We want the thickness of a film with (11-20) faces at which Al2CS (R3m) has a surface energy of 0.965 J/m², to within 0.010 J/m². The runs below use PBEsol in Quantum ESPRESSO. Keep in mind that the calculations are available at 3.4, 5.1, 6.8 and 8.5 Å and at no other settings.

The first run, at 3.4 Å, gives 0.915 J/m². Starting from an extreme setting, the first result was too low. Settings on that side are exhausted by definition, so we move inward to 5.1 Å. The result there is 0.963 J/m². This is acceptably close to the target of 0.965 J/m², so the search is complete.